Objective: a refractive index of 2.409 ± 0.030 among 12 crystals of two elements. Method: r2SCAN+D3(BJ)-ATM in the unnamed plane-wave code, one candidate per run. Starting point: minimum direct gap per candidate, from earlier calculations.

| candidate | structure | minimum direct gap (eV) |
|---|---|---|
| CdS | wurtzite | 1.661 |
| ZnCl2 | R-3m | 5.105 |
| MgS | P6_3mc | 4.210 |
| V2O5 | Pmmn | 2.415 |
| NaCl | rock salt | 6.064 |
| GaS | P6_3mc | 2.270 |
| HfS2 | CdI2 type | 2.232 |
| AlCl3 | C2/m | 5.939 |
| HfO2 | P2_1/c | 4.674 |
| GeO2 | I-42d | 4.862 |
| HgO | P3_221 | 1.812 |
| MgTe | wurtzite | 3.235 |

The choice of candidates follows a trend seen earlier for crystals of two elements. Where the minimum direct gap is larger, the refractive index is mostly lower.

First candidate: HfS2. Calculated refractive index: 2.719. Since the result is above target, MgS is chosen for its larger minimum direct gap of 4.210 eV. It gives 1.940. Fitting a straight line to the last two results gives a minimum direct gap near 3.019 eV. MgTe, with 3.235 eV, is closest among those left and returns 2.227. The last two results, joined by a straight line, point to a minimum direct gap of roughly 2.617 eV. Next: V2O5 (2.415 eV), result 2.266. Too low. Moving to a smaller minimum direct gap, GaS (2.270 eV) is calculated and yields 2.413. The value agrees with 2.409 within tolerance, which identifies this crystal as the one being searched for.